We want an effective hole mass of 0.814 mₑ for W3MoSe8 (Pmm2), within 0.009 mₑ. The setting to change is the biaxial strain in the (010) plane. All runs are PBE+D3(BJ) calculations in GPAW 26.7.0. The available settings are -1.5, -0.75, 0, +0.75 and +1.5 %. Runs at any other setting are not possible.

We begin with 0 % and obtain 0.860 mₑ. The result is too high, and one run cannot tell us which way to move. At +0.75 % we get 0.820 mₑ. This meets the target. The search is over after two runs.